**A target mean nearest-neighbour distance among crystals that contain tantalum**

Out of 12 crystals that contain tantalum, we want the one with a mean nearest-neighbour distance of 2.0011 Å, within 0.0300 Å. Candidates are calculated in turn with SevenNet-0, using SevenNet 0.13.0. This table gives the known mean atomic mass for every candidate.

```
candidate           mean atomic mass (u)
HfTaSiO6 (Imm2)                    53.72
TaCo3Ru3Mo (P-4m2)                 94.61
TaNb5C6 (P-62m)                    59.80
TaSN (P2_1/c)                      75.67
Li2TaNbS6 (R-3)                    48.01
LaTaSi2O8 (I-4m2)                  42.00
TaNb3O8 (Cmmm)                     48.97
TaInS2 (P-6m2)                     89.97
LaTaSn2O6 (C2/m)                   65.33
TaCuN2 (R-3m)                      68.13
HfTaCN (R3m)                       96.36
Ta6O13 (C2/m)                      68.09
```

For crystals that contain tantalum, earlier results point to a pattern: when the mean atomic mass is higher, the mean nearest-neighbour distance is mostly larger as well. We choose candidates with that in mind. We start with TaNb5C6: 2.2389 Å. That is too high, so the next pick has a lower mean atomic mass: LaTaSi2O8, at 42.00 u. It gives 1.7542 Å. From the last two results, a straight line gives a mean atomic mass of about 51.07 u. Closest among the rest is TaNb3O8 at 48.97 u, which gives 2.0279 Å. That matches the target 2.0011 Å within the tolerance, so this is the crystal we wanted.